Finding the right strain along [11-20] under uniaxial stress for a target minimum direct gap of WS2 (P6_3/mmc)

We want to find the strain along [11-20] under uniaxial stress at which WS2 (P6_3/mmc) has a minimum direct gap of 1.89 eV, to within 0.01 eV. The calculations use PBE+D3(BJ) in the unnamed code. Calculations can be done at -1, 0, +1 and +2 % and at no other settings.

Our first calculation is at 0 %, and it gives 1.83 eV. The value is too low, and one run alone does not show the direction, so we add a run at +2 %. Result: 1.72 eV. A linear estimate from the last two points puts the target near -1.1 %, so we run at -1 %, the closest setting, and get 1.89 eV. That meets the target, so we stop after three runs.